There are 11 candidates, all films with (100) faces. The goal is a net spin moment per atom of 0.354 μB, with a tolerance of 0.080 μB. Calculations use PBEsol in GPAW with local orbitals, one crystal at a time.

The table lists the density of states near the Fermi level for each candidate. The values come from earlier calculations.

```
candidate      crystal structure                   film  DOS within 0.2 eV of the Fermi level (states/eV per atom)
TiVSiGe(100)                   –  7 Å, V at the surface                                                       0.77
FeCo(100)                   Cmmm                  4.2 Å                                                       1.32
CoCu(100)                 P4/nmm                  5.4 Å                                                       0.99
CoRuSi2(100)                P2_1                  9.1 Å                                                       0.48
InCo2Sb(100)                P2_1                  4.9 Å                                                       1.17
CuSnO2(100)                 I4mm                  3.8 Å                                                       0.22
CaMnSn(100)               P4/nmm                  6.7 Å                                                       0.83
AlCo2Pt(100)              I4/mmm                  5.5 Å                                                       1.38
CaFe2AsP(100)               I4mm                  3.9 Å                                                       0.99
FeCo4(100)                  C2/m                  3.6 Å                                                       1.15
TiRuO4(100)                 Cmmm                  9.7 Å                                                       0.56
```

Among films with (100) faces, a higher density of states near the Fermi level mostly goes with a larger net spin moment per atom. Earlier results show this. The choice of candidate follows it.

1. The opening candidate, FeCo4(100), yields 2.009 μB.
2. That is too high. The next candidate has a lower density of states near the Fermi level: CoRuSi2(100), at 0.48 states/eV per atom. It gives 0.000 μB.
3. Linear estimate for the density of states near the Fermi level: about 0.60 states/eV per atom. Nearest remaining candidate: TiRuO4(100), at 0.56 states/eV per atom. Result: 0.092 μB.
4. The linear estimate calls for a density of states near the Fermi level near 0.79 states/eV per atom. The closest remaining candidate is TiVSiGe(100), with 0.77 states/eV per atom. The result is 0.257 μB.
5. By a linear estimate, the target lies near a density of states near the Fermi level of 0.89 states/eV per atom. The next candidate is CaMnSn(100) (0.83 states/eV per atom), the closest left. It gives 1.171 μB.

The search ends without a match. Based on the results so far and the rule that guided the search, the wanted crystal should have a density of states near the Fermi level between 0.77 states/eV per atom and 0.83 states/eV per atom. No untried candidate falls in that range. The closest result was that of TiVSiGe(100), at 0.257 μB.